## The hunt through crystals of space group R-3m for a given Debye temperature

The search covers 10 crystals of space group R-3m, looking for one with a Debye temperature of 658.6 K, within 10.0 K. Each candidate is calculated separately with MACE-MPA-0 in MACE 0.3.16.

Earlier calculations give the mean nearest-neighbour distance of each candidate, as listed below.

```
candidate    mean nearest-neighbour distance (Å)
Mn2CdFe4Pb                                2.6530
ScGaN2                                    2.1797
Co4Ag3Pd                                  2.7102
TiAl3Co3W                                 2.5924
AlGa                                      2.8864
La4HfTi3O14                               2.0863
YSc2In2N5                                 2.3290
MoSiN2                                    2.0287
Co3AgW2                                   2.5311
Sn2SeO3                                   2.2361
```

A pattern from earlier results for crystals of space group R-3m helps here: those whose mean nearest-neighbour distance is larger mostly have a Debye temperature that is lower. For AlGa, the first candidate, the result is 245.2 K. The value is below the target, so the next choice is MoSiN2, with a smaller mean nearest-neighbour distance of 2.0287 Å, and it gives 664.3 K. That matches the target of 658.6 K within the tolerance, so the search ends with this crystal.